In this exercise, the pressure is varied until the mean nearest-neighbour distance of WC (WC type) lies within 0.0006 Å of 2.1862 Å. The mean nearest-neighbour distance is calculated with PBEsol in GPAW. Keep in mind that calculations are possible at 0, 2.5, 5 and 7.5 GPa only.

The search begins at 0 GPa, which gives 2.1907 Å. So far the result is too high, and it is known that pressure usually brings the atoms closer together. The search therefore continues with 5 GPa and obtains 2.1821 Å.

A straight line through the last two runs reaches the target at about 2.6 GPa. The nearest available setting is 2.5 GPa, which gives 2.1863 Å. Since this is within the tolerance, no further runs are needed. In total the search took three runs.